Out of 10 crystals of space group R3m that contain copper, which one has a density of states near the Fermi level of 0.75 states/eV per atom, to within 0.03 states/eV per atom? I calculated the candidates one by one with PBEsol in VASP 6.6.1.

Here is the volume per atom for each candidate, taken from earlier calculations:

```json
[
  {"candidate": "CuGe4Te2Se3", "volume per atom (Å³)": 21.704},
  {"candidate": "Cu2SeBr", "volume per atom (Å³)": 20.938},
  {"candidate": "Al2Co2Cu3", "volume per atom (Å³)": 11.985},
  {"candidate": "FeCuTeSe", "volume per atom (Å³)": 17.527},
  {"candidate": "Ti2Al2Cu", "volume per atom (Å³)": 15.476},
  {"candidate": "TiAl2Cu", "volume per atom (Å³)": 14.857},
  {"candidate": "Zn2CuAuGe2", "volume per atom (Å³)": 16.985},
  {"candidate": "Cu2Ag3PdSn2", "volume per atom (Å³)": 16.457},
  {"candidate": "Ni2CuRu", "volume per atom (Å³)": 11.549},
  {"candidate": "NiCuRu2", "volume per atom (Å³)": 12.376}
]
```

Earlier results show that, for crystals of space group R3m that contain copper, those with a larger volume per atom mostly have a lower density of states near the Fermi level. The choice of candidates follows this.

Starting with Cu2SeBr, the calculated density of states near the Fermi level is 0.51 states/eV per atom. The value is below the target. A crystal with a smaller volume per atom is needed, so I took FeCuTeSe (volume per atom of 17.527 Å³), and it gives 0.75 states/eV per atom. So this is the one, and the search ends after two runs.